This entry seeks the thickness of a film with (001) faces at which LuBi (rock salt) has a mean nearest-neighbour distance of 3.0407 Å. A deviation of 0.0006 Å is accepted. The runs use PET-OMAD-S in UPET. Runs are available only at the following settings: 6.2, 9.3, 12.4 and 15.5 Å.

A first calculation at 6.2 Å yields 3.0390 Å.

The opening run used the extreme setting at one end. Its value lay below the target. The remaining candidates all lie on one side of it. Of these, 12.4 Å comes next. It yields 3.0445 Å.

The runs at 6.2 Å and 12.4 Å lie on either side of the target. A run at 9.3 Å, in between, gives 3.0404 Å.

This is close enough to the target. No further runs are needed.

The table below lists all runs in the order in which they were made.

```
thickness (Å),mean nearest-neighbour distance (Å)
6.2,3.0390
12.4,3.0445
9.3,3.0404
```